## Finding among crystals that contain scandium a crystal with a given formation energy

This search looks among 9 crystals that contain scandium for one whose formation energy equals -0.448 eV/atom, within 0.050 eV/atom. Candidates are calculated one after the other with PBE in VASP.

Before the search begins, the volume per atom of each candidate is taken from earlier calculations and listed in the table that follows.

| candidate | structure | volume per atom (Å³) |
|---|---|---|
| Sc2TiFeO6 | Amm2 | 16.77 |
| Sc3Cr2Si3 | Cmcm | 16.93 |
| ScVSi | Pnma | 16.56 |
| Sc3Co2SiGe2 | Cmcm | 16.38 |
| Sc2Mn9Co3P7 | Pm | 12.12 |
| Lu2ScAl9 | P-3m1 | 18.03 |
| Ca4ScFe | Pnma | 31.87 |
| Y3Sc3AlN7 | R3m | 12.45 |
| ScB2 | P6/mmm | 10.07 |

In earlier results for crystals that contain scandium, the formation energy mostly rises with the volume per atom, so that a larger volume per atom goes with a higher formation energy. The candidates are chosen accordingly.

The first calculation is for Ca4ScFe. Its formation energy comes out as 0.149 eV/atom. The last result exceeds the target, so Lu2ScAl9 is calculated next, with a smaller volume per atom of 18.03 Å³. It gives -0.420 eV/atom. With this result inside the tolerance, the crystal is identified, and the workflow stops after two runs.